Searching crystals that contain iodine for a target electronic permittivity

The electronic permittivity of 12 crystals that contain iodine is not yet known. One with 7.43, within 0.20, is wanted. They are calculated one at a time with PBEsol in VASP 6.6.1.

The candidates and their band gaps from earlier calculations are listed in the table.

\begin{tabular}{lrr}
\hline
candidate & structure & band gap (eV) \\
\hline
K4HI3 & Pm-3m & 2.974 \\
Tl3I2Br & P4/mmm & 1.447 \\
K2IClO6 & Pm & 3.750 \\
MgScS2I & I-4m2 & 2.040 \\
Li2CuI3 & P-3m1 & 1.624 \\
TlI & CsCl type & 1.350 \\
Cs3RbI2Br2 & I4mm & 3.633 \\
CaLi4Se2I2 & P4/mmm & 2.315 \\
KI & rock salt & 3.860 \\
K2IBrO6 & R3m & 2.801 \\
KIO3 & R3m & 2.103 \\
Li4H3I & Pm-3m & 3.414 \\
\hline
\end{tabular}

The candidates are crystals that contain iodine. In earlier results for such crystals, a larger band gap mostly went with a lower electronic permittivity. This rule guides the search. The first candidate is CaLi4Se2I2. Its electronic permittivity comes out at 4.21. The value is too low. So the next pick is TlI, whose band gap is smaller, at 1.350 eV. It gives 7.70. A linear estimate from the last two results gives a band gap of about 1.425 eV. The nearest remaining candidate is Tl3I2Br, with 1.447 eV. Its result is 7.42. Its value meets the target of 7.43. This is the crystal that was looked for.